Using r2SCAN in the unnamed plane-wave code, we went through 8 crystals of space group Immm that contain boron one candidate at a time, looking for one with a density of 5.768 g/cm³, within 0.400 g/cm³.

We start from the mean atomic mass, known in advance for all candidates:

| candidate | mean atomic mass (u) |
|---|---|
| PdW2B2 | 99 |
| CoW2B2 | 90 |
| LaCr2B6 | 34 |
| WB4 | 45 |
| MoB4 | 28 |
| Co2MoB4 | 37 |
| NiW2B2 | 90 |
| YCr2B6 | 29 |

Among crystals of space group Immm that contain boron, a higher mean atomic mass has mostly gone together with a higher density in earlier results. This trend guides which candidate we try next.

The search starts with NiW2B2, which gives 14.541 g/cm³. This is too high, so we turn to a crystal with a lower mean atomic mass: MoB4, whose mean atomic mass is 28 u. It gives 5.444 g/cm³. That result lies within the tolerance, which makes this crystal the one sought. The search took two runs in total.